# Screening crystals of space group Imma for a given Drude plasma energy

This search runs through 9 crystals of space group Imma one at a time, calculating the Drude plasma energy with PBEsol in the unnamed plane-wave code, until one gives 2.43 eV within 0.05 eV.

Previous calculations provide the following volume per atom for the candidates.

```
candidate	volume per atom (Å³)
LaIn2	27.3
VMoN	11.0
TaAlCu	14.2
AlCuW	13.2
AlCuMo	13.3
BaIn2	31.2
WMoN	11.9
TiAlCu	14.2
TiMoN	11.8
```

The search is guided by earlier results for crystals of space group Imma, in which a larger volume per atom mostly came with a lower Drude plasma energy.

Run 1: TiAlCu, with a Drude plasma energy of 3.54 eV.

Too high. A crystal with a larger volume per atom is chosen, LaIn2 (27.3 Å³), and gives 2.67 eV.

A straight line through the last two results puts the target at a volume per atom of about 30.9 Å³. Of the remaining candidates, BaIn2 comes nearest (31.2 Å³) and gives 2.45 eV.

This crystal is the one sought, and the search stops after three runs.